The aim is to find the biaxial strain in the (001) plane at which the volume per atom of BaSrHf2O6 (Fm-3m) reaches 13.40 Å³, within 0.07 Å³. Calculations with PET-OMAD-S in UPET 0.3.1 answer this. Only the settings -3, -1.5, 0, +1.5 and +3 % are accessible in the calculations.

A first calculation is made at 0 %. It yields 14.04 Å³. It is known that stretching a crystal usually gives it more volume. With the current value too high, this fixes the side on which the next setting lies. The run at -1.5 % gave 13.72 Å³. A linear estimate from the last two results points to about -3.0 %. The run at -3 %, the closest available setting, gives 13.41 Å³. This value is within the tolerance. The search ends after three runs.

The table below lists every run described above, in the order in which it was made.

| strain (%) | volume per atom (Å³) |
|---|---|
| 0 | 14.04 |
| -1.5 | 13.72 |
| -3 | 13.41 |